We search for the share of Nb replaced by W that brings the distance to the site's neighbours of NbSb2 (C2/m) to 2.9217 Å. The tolerance is 0.0006 Å. All runs use PBE in VASP 6.6.1. We can run at 0, 8.33, 16.67 and 25 %. No other settings are possible.

The first run, at 25 %, gives 2.9205 Å. The first run sat at the edge of the available settings. Its value came out too low. All remaining candidates lie on one side, and 16.67 % is next. It yields 2.9220 Å. This is within the tolerance of the target, 2.9217 Å. The search ends here, after two runs.